At what pressure does the lattice parameter a of MgSnO2 (P4mm) reach 3.8191 Å, within 0.0030 Å? Calculations with PBE+D3(BJ) in ABINIT 10.8.3 were used to find out. Calculations are available only at the following settings: 0, 2, 4, 6 and 8 GPa.

The first run, at 4 GPa, gives 3.8327 Å. The value so far is too high. Since pressure usually shortens the lattice parameters, the next setting to try is 8 GPa, which gives 3.8100 Å. A straight line through the last two runs reaches the target at about 6.4 GPa. The nearest available setting is 6 GPa, which gives 3.8193 Å. This is within the tolerance of the target, so the search stops here after three runs.